We search 12 films that contain aluminium for a crystal whose band gap is 0.82 eV to within 0.06 eV. Each candidate is calculated separately with PBE, using GPAW. For each candidate, the mean nearest-neighbour distance is available from earlier calculations:

```
candidate          crystal structure    film  mean nearest-neighbour distance (Å)
Al2SeS(100)                   Pmn2_1   9.4 Å                               2.2993
AlIn2AsP2(100)                  Imm2   8.3 Å                               2.4494
AlGa2As3(100)                  I-4m2  10.2 Å                               2.4760
BaAl4(100)                    I4/mmm   9.2 Å                               2.8645
Al2InSb3(11-20)                 P3m1   6.7 Å                               2.7114
AlBAs2(11-20)                    R3m   3.7 Å                               2.1091
CaAl2SiPb(11-20)                P3m1   8.7 Å                               2.6684
Al6CuPt2(10-10)                P-3m1   7.2 Å                               2.4771
AlGa5As6(010)                     Cm  18.3 Å                               2.4832
AlIn2SbAs2(11-20)               P3m1   6.6 Å                               2.6037
ZrAl3(100)                    I4/mmm   4.0 Å                               2.7231
TaAl(11-20)                  WC type   8.8 Å                               2.7804
```

For films that contain aluminium, earlier results suggest that the band gap is mostly smaller where the mean nearest-neighbour distance is larger. We use this as a guide.

1. We start with Al6CuPt2(10-10), which gives 0.00 eV.
2. The value is too low. Al2SeS(100), whose mean nearest-neighbour distance is smaller at 2.2993 Å, comes next and gives 1.04 eV.
3. The result is too high. Going to a larger mean nearest-neighbour distance leads us to AlIn2AsP2(100) (mean nearest-neighbour distance 2.4494 Å), with a result of 1.45 eV.
4. This goes against the rule: AlIn2AsP2(100) is further from the target, not closer. The mean nearest-neighbour distance evidently does not decide everything, and the search goes on. Since the result is above the target, the next candidate should have a larger mean nearest-neighbour distance. We choose AlGa2As3(100) (2.4760 Å), which gives 0.84 eV.

This matches the target of 0.82 eV within the tolerance, so this crystal is the one we were looking for, found after four runs.